**Adjusting biaxial strain in the (0001) plane to reach a target mean nearest-neighbour distance in ScZnInO4 (R3m)**

We want the biaxial strain in the (0001) plane at which ScZnInO4 (R3m) has a mean nearest-neighbour distance of 2.069 Å, with a tolerance of 0.001 Å. Each run is a SevenNet-l3i5 calculation in SevenNet 0.13.0. Runs can be done at 0, +1, +2 and +3 %, and at no other setting.

We start at 0 %. The result is 2.054 Å. At this point the result is too low. It is known that stretching a crystal usually moves its atoms apart. Applying this, the next setting is +2 %, and the run gives 2.069 Å. This meets the target: at +2 %, the result is 2.069 Å.